For Al2AsP (P3m1), the share of P replaced by N is sought that gives a lattice parameter a of 3.713 Å to within 0.040 Å. Each setting is evaluated with MACE-MPA-0 in MACE. Runs can be carried out at 0, 33.3, 66.7 and 100 %, and at no other settings.

A first calculation is made at 0 % and gives 3.957 Å. Because the opening run at the extreme end of the range already produced a value above the target, the search could move in one direction only. At 33.3 % the result was 3.787 Å.

Since the last step did not go far enough, the setting is moved further in the same direction, to 66.7 %, where the result is 3.610 Å. The target 3.713 Å falls between the results for 33.3 % and 66.7 %, which are adjacent settings. Both miss the tolerance. Closest: 33.3 %, at 3.787 Å. A straight line between the two results crosses the target near 47 %.